The goal is a volume per atom of 14.1 Å³, within 1.0 Å³. The candidates are 10 crystals with the zinc-blende structure. We calculate them one after the other with r2SCAN, using VASP. The table below lists the known mean atomic mass of each candidate.

```
candidate,mean atomic mass (u)
SnSe,98.8
OsTe,158.9
AlNi,42.8
NiP,44.8
CuI,95.2
BN,12.4
SnTe,123.2
IrO,104.1
NiGe,65.7
MnO,35.5
```

Among crystals with the zinc-blende structure, the volume per atom is mostly larger where the mean atomic mass is higher. This is known from earlier results. We choose candidates with it in mind.

For CuI, the first candidate, the volume per atom is 27.3 Å³. The result is too high. Next comes a crystal with a lower mean atomic mass. We take NiP (44.8 u) and get 15.6 Å³. A linear estimate from the last two results gives a mean atomic mass of about 38.3 u. Among the crystals left, MnO is nearest, at 35.5 u. It gives 13.6 Å³. This is the crystal we were looking for.